At which strain along [001] under uniaxial stress does the volume per atom of GaAl3N4 (P-4m2) come to 10.697 Å³, within 0.005 Å³? I settle this with PBEsol calculations in Quantum ESPRESSO. I can run the calculations only at the following settings: 0, +1, +2 and +3 %.

My first calculation is at +3 %, with a result of 10.798 Å³. The result so far is too high. Since stretching a crystal usually gives it more volume, I move to +1 %, which gives 10.730 Å³. A straight line through the last two runs reaches the target at about 0.0 %. The nearest available setting is 0 %, which gives 10.698 Å³. With this the target is met, and I close the search after three runs.